We have 11 crystals of space group Immm. We want one whose band gap is 1.214 eV, give or take 0.200 eV. The band gap comes from HSE06@PBE calculations in GPAW, one crystal after another. The atomic positions and cells were first relaxed with r2SCAN. Each candidate has a known mean atomic mass, as follows:

```
candidate    mean atomic mass (u)
MgZn3F8                        31
CdPb2S3                       104
Li9Bi2Sb                       50
TaNb3Al4O16                    34
Ge2SnTe3                      108
Y2TaNbO8                       48
Zr3SiO8                        36
Mg3ZnF8                        24
Zr2HfSiO8                      43
AlGa2N3                        35
HfSi3O8                        33
```

In crystals of space group Immm, mean atomic mass and band gap mostly move in opposite directions: a higher mean atomic mass goes with a smaller band gap. Earlier results show this, and we use it here.

The search begins with Mg3ZnF8, which gives 8.146 eV. This is too high. So the next crystal should have a higher mean atomic mass. We take CdPb2S3, with mean atomic mass 104 u. It gives 1.087 eV. This meets the target. CdPb2S3 gives 1.087 eV. The search took two runs.